Calculations with GPAW at the PBE level are used to find the biaxial strain in the (100) plane at which Si3Ge (P-4m2) has a maximum zone-centre phonon frequency without LO shift of 470 cm⁻¹ ± 2 cm⁻¹. Runs exist for -3, -1.5, 0, +1.5 and +3 % only. Other settings are not covered.

The first run, at 0 %, gives 478 cm⁻¹. Since the result exceeds the target and one run cannot show the trend, +3 % is tried next. Result: 463 cm⁻¹. From the last two points, a straight line predicts the target at about +1.6 %. Running at +1.5 %, the nearest available value, gives 470 cm⁻¹. That lies within the tolerance, so no further runs are made.